## Locating a prescribed effective electron mass within a set of crystals that contain zirconium

Out of 10 crystals that contain zirconium, one is sought whose effective electron mass equals 0.507 mₑ within 0.020 mₑ. The effective electron mass is computed candidate by candidate with revPBE in SIESTA.

The starting point is the band gap of each candidate, taken from earlier calculations. The table lists them.

```
candidate                  band gap (eV)
Zr2GeSnO8 (I-42m)                    1.9
ZrHf3O8 (P-43m)                      4.3
ZrHf2N4 (spinel)                     0.8
ZrTi2Pb3O9 (P4/mmm)                  1.6
SrZrO3 (cubic perovskite)            3.2
ZrGeO4 (Cmmm)                        1.1
Zr2HfO6 (C2)                         4.8
BaZrO3 (cubic perovskite)            3.1
ZrHfGe2O8 (I-4)                      3.6
ZrSnPb2O6 (P4/mmm)                   1.8
```

Earlier work on crystals that contain zirconium links the band gap to the effective electron mass. Where the band gap is larger, the effective electron mass is mostly larger as well. This guides the selection.

1. For the first candidate, ZrGeO4, the effective electron mass is 0.319 mₑ.
2. Too low a value calls for a larger band gap. The candidate Zr2GeSnO8, with 1.9 eV, is calculated next and gives 0.391 mₑ.
3. Fitting a straight line through the last two results points to a band gap of about 3.2 eV. SrZrO3 is the closest candidate left, at 3.2 eV, and gives 0.512 mₑ.

This is the crystal that was looked for. No further candidate needs to be examined.